# Finding the shear strain between [11-20] and [0001] that gives Fe3Co2Pt (P-3m1) a chosen mean nearest-neighbour distance

We want to find the shear strain between [11-20] and [0001] at which Fe3Co2Pt (P-3m1) has a mean nearest-neighbour distance of 2.4375 Å, give or take 0.0004 Å. To get there we run EAM calculations in LAMMPS. The list of possible settings is short: 0, +1.12, +2.25 and +3.38 %. Nothing outside that list can be run.

At 0 %, our first calculation comes out at 2.4400 Å. Starting at the edge of the available settings gave a value above what we want. Nothing lies past that edge, so the search can only continue inward, with +2.25 %. That run gives 2.4365 Å. If we draw a straight line through the last two points, it hits the target near +1.6 %. So we run at +1.12 %, the closest available setting, and get 2.4383 Å. We end up with +1.12 % and +2.25 %, two neighbouring settings whose results bracket 2.4375 Å without either falling within the tolerance. The closer one is +1.12 %, at 2.4383 Å. A straight line between them crosses the target at about +1.6 %.

Here are all the runs described above, in the order they were made.

```
strain (%)  mean nearest-neighbour distance (Å)
0                                        2.4400
2.25                                     2.4365
1.12                                     2.4383
```